Tuning the mean nearest-neighbour distance of In2CdSe4 (spinel) by strain along [111] under uniaxial stress

The aim here is to find the strain along [111] under uniaxial stress at which the mean nearest-neighbour distance of In2CdSe4 (spinel) reaches 2.7311 Å, within 0.0005 Å. The calculations use PET-OMat-S in UPET 0.3.1. Only the settings 0, +0.8, +1.6 and +2.4 % were available for the calculations.

The first run, at +0.8 %, gives 2.7281 Å. The value so far is too low. Since stretching a crystal usually moves its atoms apart, the next setting should lie on the side that corrects this, so we try +1.6 %, which gives 2.7314 Å. Since the result now agrees with the target within the tolerance, no further runs are needed. Interpolation between the runs puts the point of exactly 2.7311 Å at about +1.527 %.